Runs with r2SCAN in GPAW are used to find the biaxial strain in the (111) plane at which the mean nearest-neighbour distance of SiC (zinc blende) equals 1.8757 Å within 0.0020 Å. Calculations are available only at the following settings: -2, -1, 0, +1 and +2 %.

The first run, at 0 %, gives 1.8893 Å.

The value so far is too high. Since stretching a crystal usually moves its atoms apart, the next run moves to -1 %, which gives 1.8749 Å. This lies within the tolerance of the target, so the search ends after two runs.